Which of 15 crystals that contain bismuth has a minimum direct gap of 1.27 eV, within 0.08 eV, is determined by calculating the minimum direct gap of one candidate at a time with HSE06 in the unnamed code. The crystal structures had been relaxed beforehand with PBE+D3(BJ). For each candidate, the mean atomic mass is known in advance. The values are as follows.

```
candidate     structure  mean atomic mass (u)
Bi2Te2S            R-3m                141.04
BiAsTe2Se           R3m                123.61
ScBiTe2Se           R3m                117.62
AuBiBr4            Cmmm                120.93
TaBiC2              R3m                103.49
Bi2Sb2Te5Se          Cm                137.85
TiBiO3              R-3                 60.97
Sc2Bi2Te3Se3         Cm                112.76
LaBiS2O          P4/nmm                 85.60
Bi4Te3S3           P2/m                131.49
LiBiSO           P4/nmm                 65.99
Bi2TeSeS            R3m                131.32
Bi2Te2Se           R-3m                150.43
AuBiF4             Cmmm                 80.32
AlBiO3              R-3                 56.79
```

Earlier results show that for crystals that contain bismuth the minimum direct gap is mostly smaller when the mean atomic mass is higher. The choice of candidates follows this trend.

For the first candidate, Bi2Te2Se, the minimum direct gap comes out as 0.41 eV. As the result lies below the target, BiAsTe2Se is chosen next for its lower mean atomic mass of 123.61 u. It yields 0.22 eV. Contrary to expectation from the mean atomic mass, the result for BiAsTe2Se is further from the target. The search proceeds with the remaining candidates. With the value too low, the next choice is LaBiS2O, whose mean atomic mass of 85.60 u is lower. The calculation gives 1.31 eV. This meets the target: LaBiS2O gives 1.31 eV, after three runs.